Searching crystals of space group P1 for a wanted band gap

Which of 11 crystals of space group P1 has a band gap of 4.1 eV, within 0.1 eV? We calculate the band gap for one candidate at a time. Each run uses RPBE in GPAW 26.7.0. These calculations start from structures relaxed with PBEsol. The table below lists the candidates with their known mean atomic mass.

```
candidate     mean atomic mass (u)
ScInSiGeO7                   33.86
Mg2WMoH4O10                  27.36
Ta4Nb2CN2                   105.52
Zr3HfO8                      48.35
SiGe2SnO8                    35.00
Al3Sb5As4P4                  69.58
Si2As3PO14                   26.79
ScInSiSnO7                   38.05
TaNbN                        95.95
Mg4SiGeSn2N8                 34.21
AlGaInSb3                    96.13
```

The choice is guided by earlier results for crystals of space group P1. In those, the mean atomic mass and the band gap mostly move in opposite directions. A higher mean atomic mass therefore points to a smaller band gap.

We begin with Ta4Nb2CN2, which gives 0.0 eV.

We are below the target. Next is Mg2WMoH4O10, with a lower mean atomic mass of 27.36 u. Its result is 4.1 eV.

This crystal meets the tolerance. The search ends after two runs.